The aim was to find the biaxial strain in the (111) plane for which the minimum direct gap of LiF (rock salt) equals 9.042 eV within 0.010 eV. All runs used PBEsol in Quantum ESPRESSO. Calculations are available only at the following settings: -0.5, 0, +0.5 and +1 %.

We began at 0 %, which yields 9.141 eV. This is too high, and since the direction of change is not yet known, a second run was made at +0.5 %. It gives 9.043 eV. This lies within the tolerance of the target value, and the search therefore stops here.